Finding the strain along [110] under uniaxial stress that gives HfNi5 (F-43m) a chosen uniaxial stress

The question here is at which strain along [110] under uniaxial stress the uniaxial stress of HfNi5 (F-43m) reaches 5.956 GPa, within 0.700 GPa. I answered it with PBE calculations in VASP 6.6.1. We were limited to runs at -3, -1.5, +1.5 and +3 %.

At +1.5 %, the first run gives 3.353 GPa. So far the result is too low. Since more stretching needs more tensile stress, the next setting should be +3 %. The run with +3 % gives 6.390 GPa. This value is close enough to 5.956 GPa. No further runs are needed.